Take Au (fcc). We change its pressure until the lattice parameter a is 4.008 Å, within 0.005 Å. The calculations are PET-OMAD-S, done in UPET. The catch is that runs exist for 0, 4, 8, 12 and 16 GPa and for nothing in between.

Start with 0 GPa. The value comes out at 4.077 Å. Right now we are too high. From physics, pressure usually shortens the lattice parameters. So the next run should use 4 GPa. That run gives 4.044 Å.

Draw a straight line through the last two runs. It hits the target at about 8.4 GPa. The nearest setting we can use is 8 GPa, and it gives 4.017 Å. Right direction, too small a step. We push on to 12 GPa. The result is 3.993 Å. Look at 8 GPa and 12 GPa, which sit next to each other. The target 4.008 Å falls between their results. But neither one is close enough. Of the two, 8 GPa comes closest, at 4.017 Å. Drawing a line between them, we would hit the target near 9.5 GPa.